Searching among crystals that contain phosphorus for a chosen density

This section asks which of 8 crystals that contain phosphorus reaches a density of 4.62 g/cm³, to within 0.20 g/cm³. Candidates are calculated one by one with rVV10 in the unnamed code.

The mean atomic mass of each candidate is already known and listed below.

```
candidate,structure,mean atomic mass (u)
ZnIn2P2Cl2,R3m,61.1
FePTe3,C2/m,93.9
AlBP2,P-6m2,24.9
CdPbPF,P4/nmm,92.4
B6P5N,P-62m,19.5
AuBiPCl,R3m,118.1
As3PTe6,Cm,102.1
AlB5P6,P-62m,22.2
```

Among crystals that contain phosphorus, a higher mean atomic mass mostly goes with a higher density, as earlier results show. The search uses this to choose the next candidate.

AlB5P6 is calculated first. The result is 2.04 g/cm³. Since the result is too low, ZnIn2P2Cl2 is chosen next for its higher mean atomic mass of 61.1 u. It yields 3.83 g/cm³. A result that is too low calls for a higher mean atomic mass. The candidate CdPbPF has 92.4 u. It yields 7.36 g/cm³. The three runs did not yield a crystal that meets the target of 4.62 g/cm³. On the basis of the results and the search rule, such a crystal would have a mean atomic mass between 61.1 u and 92.4 u. There is no remaining candidate in that range. The closest value obtained was 3.83 g/cm³, for ZnIn2P2Cl2.